Number of layers as a control of the band gap in WS2 (R3m)

This section locates, by TASK calculations in VASP, the number of layers for which the band gap of WS2 (R3m) equals 1.59 eV within 0.03 eV. The crystal structures had been relaxed with r2SCAN+D3(BJ) before these calculations. Calculations are available only at 1, 2, 3 and 4 layers.

We begin at 1 layer, which gives 2.04 eV. The first run sat at the edge of the available settings and exceeded the target. The search therefore moved inward to 3 layers, where the result was 1.43 eV. With the target bracketed by 1 layer and 3 layers, the next calculation is at 2 layers, yielding 1.58 eV. The result meets the target of 1.59 eV within the tolerance, ending the search after three runs.